Using r2SCAN in VASP, candidates from 12 crystals that contain calcium are calculated one after the other until one has a band gap within 0.20 eV of 2.52 eV. The table below collects the formation energy of each candidate, known from previous calculations.

| candidate | formation energy (eV/atom) |
|---|---|
| Ba3SrCa2O6 (P-62m) | -2.85 |
| CaAlIn (Imma) | -0.39 |
| CaPbC2O6 (R-3) | -2.00 |
| CaHf2PbO6 (I-42m) | -3.27 |
| Ca2Co2O5 (P4/mmm) | -2.04 |
| CaCuO2 (P4/mmm) | -2.02 |
| SrCaZrHfO6 (F-43m) | -3.59 |
| CaHgF4 (P4/nmm) | -2.93 |
| BaCaSn2O6 (Amm2) | -2.44 |
| CaHfSb2S2 (P4mm) | -1.13 |
| CaSiF6 (Fm-3m) | -3.77 |
| CaLaAlO4 (I4mm) | -3.53 |

Previous data on crystals that contain calcium link a higher formation energy to a smaller band gap in most cases, and that steers which candidate comes next.

A first calculation on Ca2Co2O5 returns 0.00 eV.

Below target, so the next pick is CaHgF4, whose formation energy, -2.93 eV/atom, is lower. Result: 2.59 eV.

This is the crystal we were looking for, so the search stops here.